Our task is to find the share of Al replaced by In at which ScAl3 (Cu3Au type) has a longitudinal speed of sound of 4.10 km/s, within 0.10 km/s. Calculations with PBEsol, run in VASP, will answer it. We can carry out runs at 0, 33.3, 66.7, 83.3 and 100 % and at no other settings.

At 0 %, the starting point, the result is 7.89 km/s. An extreme setting was used first, and it produced a value above what we want. The search can only go one way from there. The next run, with 66.7 %, gives 4.49 km/s. The result has moved towards the target without reaching it, so we go further, to 83.3 %, and find 4.10 km/s. The search is finished, since this value is close enough to 4.10 km/s. It took three runs.